The question is: what biaxial strain in the (0001) plane brings the mean nearest-neighbour distance of Sc2GaInO6 (P-3m1) to 2.083 Å, to within 0.002 Å? The calculations use SevenNet-0 in SevenNet. Only the following settings can be used in a run: -2, -1, 0, +1 and +2 %.

At 0 %, the first run gives 2.086 Å.

The next run uses -2 % and gives 2.066 Å. This choice follows from two facts: the value so far is too high, and stretching a crystal usually moves its atoms apart.

The target is between what -2 % and 0 % give. The next setting, -1 %, lies between them and gives 2.077 Å.

The target of 2.083 Å lies between the results of -1 % and 0 %. These two settings are neighbours, so there is nothing left to try between them, and neither result is within the tolerance. The closer result belongs to 0 %, at 2.086 Å. By linear interpolation, the target would be reached at about -0.3 %.

The table below lists all runs described above, in the order in which they were made.

| strain (%) | mean nearest-neighbour distance (Å) |
|---|---|
| 0 | 2.086 |
| -2 | 2.066 |
| -1 | 2.077 |